**Matching a target lattice parameter a within crystals of space group Pm-3n**

Target: a lattice parameter a of 5.2773 Å, within 0.0100 Å, among 8 crystals of space group Pm-3n. Candidates are computed in turn with PET-MAD-S 1.6 in UPET. The table gives the known mean atomic mass for every candidate.

\begin{tabular}{lr}
\hline
candidate & mean atomic mass (u) \\
\hline
Nb3Ge & 88 \\
Zr3Sn & 98 \\
RhMo3 & 98 \\
V3Pd & 65 \\
Mo & 96 \\
Ta3Au & 185 \\
AlMo3 & 79 \\
Ta3Sn & 165 \\
\hline
\end{tabular}

For crystals of space group Pm-3n, earlier results suggest that the lattice parameter a is mostly larger where the mean atomic mass is higher, so the choice follows the mean atomic mass.

1. The search starts with V3Pd, which gives 4.7786 Å.
2. To go up, the next choice is Ta3Sn, whose mean atomic mass of 165 u is higher. It gives 5.2826 Å.

The result meets the target of 5.2773 Å, which ends the search with this crystal.